Search among crystals of space group P6_3/mmc for a target formation energy

From 12 crystals of space group P6_3/mmc, a crystal with a formation energy of -0.878 eV/atom, within 0.060 eV/atom, is to be found. Candidates are calculated singly with PBE in the unnamed plane-wave code. The mean atomic mass, already known for each candidate, is listed below.

```json
[
  {"candidate": "Rb3As", "mean atomic mass (u)": 82.83},
  {"candidate": "Hf3C2", "mean atomic mass (u)": 111.90},
  {"candidate": "Ca2Sn", "mean atomic mass (u)": 66.29},
  {"candidate": "Na2O", "mean atomic mass (u)": 20.66},
  {"candidate": "Hf3Si2", "mean atomic mass (u)": 118.33},
  {"candidate": "Hf6In5", "mean atomic mass (u)": 149.55},
  {"candidate": "Ta6In5", "mean atomic mass (u)": 150.89},
  {"candidate": "Ti3C2", "mean atomic mass (u)": 33.52},
  {"candidate": "CsNiCl3", "mean atomic mass (u)": 59.59},
  {"candidate": "LiScTa", "mean atomic mass (u)": 77.62},
  {"candidate": "Hf3Ge2", "mean atomic mass (u)": 136.15},
  {"candidate": "Sr3BAsO3", "mean atomic mass (u)": 49.57}
]
```

The choice is guided by a trend seen in earlier results for crystals of space group P6_3/mmc: the mean atomic mass and the formation energy mostly rise together.

The first candidate is Hf3Si2, with a formation energy of -0.126 eV/atom. The result is too high. Ca2Sn, whose mean atomic mass is lower at 66.29 u, follows and gives -0.646 eV/atom. The linear estimate based on the last two results is a mean atomic mass of 43.07 u. Sr3BAsO3, with 49.57 u, is the closest candidate left, and -2.358 eV/atom is obtained. A straight line through the last two points meets the target at a mean atomic mass of about 64.02 u. The nearest remaining crystal is CsNiCl3 (59.59 u), which gives -1.262 eV/atom. The search is recorded as unsuccessful after four runs. The mean atomic mass of the wanted crystal should lie between 59.59 u and 66.29 u, as inferred from the results and the rule that guided the search. Among the untried candidates, none has a mean atomic mass in that range. Of the computed crystals, Ca2Sn came closest, at -0.646 eV/atom.